The question here is which biaxial strain in the (001) plane gives CoNiAu2Sn4 (C2/m) a volume per atom of 19.62 Å³, within 0.03 Å³. It is answered by a series of SevenNet-l3i5 calculations in SevenNet. Calculations are available only at the settings -4.5, -3, -1.5 and 0 %.

At 0 %, the first calculation yields 20.15 Å³.
It is established that stretching a crystal usually gives it more volume. Since the value so far is too high, the search moved to -1.5 %, where the calculation gave 19.96 Å³.
The last two results, joined by a straight line, point to about -4.2 %. Since the nearest available setting is -4.5 %, the next run is made there. It gives 19.61 Å³.
This meets the target of 19.62 Å³ within the tolerance, and the search concludes after three runs.